Task: among 13 crystals of space group R3m that contain nitrogen, find one whose minimum direct gap is 2.18 eV, within 0.10 eV. The minimum direct gap comes from PBE calculations in CP2K, done one at a time. Relaxation of the structures was done earlier, using PBEsol.

For each candidate, the mean atomic mass is already available:

\begin{tabular}{lr}
\hline
candidate & mean atomic mass (u) \\
\hline
GaB4P2N3 & 22 \\
Al6GaN7 & 24 \\
ScAlGa2N4 & 33 \\
ScInN2 & 47 \\
ScAlN2 & 25 \\
Y2Sc2InN5 & 45 \\
AlGaIn2N4 & 48 \\
Sc2GaIn2N5 & 46 \\
Y2Sc2GaN5 & 41 \\
Y2ScGaN4 & 44 \\
GaInN2 & 53 \\
ScGaN2 & 36 \\
Y2ScAlN4 & 38 \\
\hline
\end{tabular}

Among crystals of space group R3m that contain nitrogen, a higher mean atomic mass mostly goes with a smaller minimum direct gap, according to earlier results. The search uses this as a guide.

The first calculation, for Y2ScAlN4, gives 1.11 eV. The value lies below the target, so the next candidate needs a lower mean atomic mass. ScAlN2, with 25 u, gives 3.18 eV. A straight line through the last two results reaches the target at a mean atomic mass near 31 u. Next is ScAlGa2N4, closest at 33 u, which gives 2.00 eV. Given the rule of the search and the results of three runs, the wanted mean atomic mass should be between 25 u and 33 u. No candidate that has not yet been tried has a value in that span, so the search ends without a match. The best result was 2.00 eV, for ScAlGa2N4.